Among 9 films with (111) faces, I looked for one with a surface energy of 1.654 J/m² (within 0.060 J/m²), calculating the candidates one after another with CHGNet 0.3.0 in the chgnet package. The table below lists the mean nearest-neighbour distance for each candidate, taken from earlier calculations.

```
candidate     crystal structure    film  mean nearest-neighbour distance (Å)
Ir(111)                     fcc  11.1 Å                                2.695
W(111)                      bcc   7.4 Å                                2.626
Cs2PtI6(111)              Fm-3m  13.0 Å                                3.020
K2S(111)           antifluorite   8.6 Å                                3.251
Cu2O(111)                 Pn-3m   5.0 Å                                1.833
FeNi3(111)           Cu3Au type   6.0 Å                                2.478
Au(111)                     fcc  16.8 Å                                2.910
FePd3(111)           Cu3Au type  11.0 Å                                2.650
MgAg3(111)           Cu3Au type   4.8 Å                                2.865
```

The choice of candidates is guided by earlier results for films with (111) faces, in which a larger mean nearest-neighbour distance has mostly gone together with a lower surface energy.

For the first candidate, K2S(111), the calculated surface energy is 0.102 J/m².

That is too low, so the next candidate should have a mean nearest-neighbour distance that is smaller: W(111), with 2.626 Å. It gives 2.986 J/m².

The last two results, joined by a straight line, suggest a mean nearest-neighbour distance of about 2.915 Å. That makes Au(111) the next choice, with 2.910 Å, and it returns 0.356 J/m².

A linear estimate from the last two results points to a mean nearest-neighbour distance of roughly 2.770 Å. The nearest remaining crystal is Ir(111) (2.695 Å), and its result is 1.642 J/m².

Since this meets the target value 1.654 J/m², the search is finished.